Problem: 12 crystals of two elements are candidates for a band gap of 3.4 eV, within 0.3 eV. We calculate them one by one with PBE+D3 in Quantum ESPRESSO. Before these calculations, the crystal structures were relaxed with PBEsol.

Each candidate's mean atomic mass is available from the start:

```
candidate    structure  mean atomic mass (u)
CdS        zinc blende                  72.2
SnP            WC type                  74.8
Si3N4            Fd-3m                  20.0
CO2                 C2                  14.7
CdAs2           I4_122                  87.4
KCl          rock salt                  37.3
CO2             P6_222                  14.7
Ag2Te           I4/mmm                 114.4
GaP               R-3m                  50.3
SnP              P-3m1                  74.8
Sn3N4           P6_3/m                  58.9
SnP               I4mm                  74.8
```

Earlier results for crystals of two elements show that a higher mean atomic mass mostly goes with a smaller band gap. This guides the choice.

First, Sn3N4. Its band gap comes out as 0.2 eV.

Since the value is too low, Si3N4 follows, its mean atomic mass being lower at 20.0 u. It yields 3.4 eV.

The search ends here: this crystal is the one sought, after two runs.